# Finding the thickness of a film with (11-20) faces that gives TaN (WC type) its target density of states near the Fermi level

At which thickness of a film with (11-20) faces does the density of states near the Fermi level of TaN (WC type) hit 0.54 states/eV per atom, within 0.01 states/eV per atom? We find out by running PBEsol calculations in GPAW. For this study, runs are limited to 5.8, 7.3, 8.8 and 10.2 Å, with nothing in between.

Starting point: 5.8 Å, which gives 0.56 states/eV per atom. Too high at the very first setting, which was already at the edge of the range. So the search can only continue on one side, and 8.8 Å is the next stop. It returns 0.50 states/eV per atom.

With the target somewhere between 5.8 Å and 8.8 Å, we pick 7.3 Å from that range. It comes out at 0.54 states/eV per atom. The search ends here, since this is within the tolerance. Total: three runs.